We want the isotropic strain at which SiC (zinc blende) has a volume per atom of 9.61 Å³, within 0.06 Å³. To find it, runs are made with PBEsol in the unnamed plane-wave code. A run may be requested at -3, -2.5, -2, -1.5, -1, -0.5, 0, +0.5, +1, +1.5, +2.5 and +3 %, but not at any other setting.

We begin at +3 %, which gives 11.30 Å³. As things stand the result is too high. We know that a stretched lattice has more volume per atom, and this points towards +1 %. That setting gives 10.65 Å³.

The last two points, joined by a straight line, reach the target at about -2.20 %. The closest available setting, -2 %, gives 9.73 Å³. From the last two runs, a linear estimate places the target near -2.39 %. The run at -2.5 %, the nearest available, yields 9.58 Å³. With 9.58 Å³ at -2.5 %, the result is close enough to 9.61 Å³, and the search ends after four runs.